# Search over biaxial strain in the (001) plane for a target volume per atom of LaYTa2O8 (C2)

Calculations with the unnamed plane-wave code at the r2SCAN level are used to find the biaxial strain in the (001) plane at which LaYTa2O8 (C2) has a volume per atom of 13.14 Å³ ± 0.02 Å³. Calculations are available only at -0.75, 0, +0.75 and +1.5 %.

A first calculation at 0 % gives 13.04 Å³.

Value so far: too low. Physically, stretching a crystal usually gives it more volume. The search therefore moves to +0.75 %, with the result 13.15 Å³. That lies within the tolerance, so no further runs are made.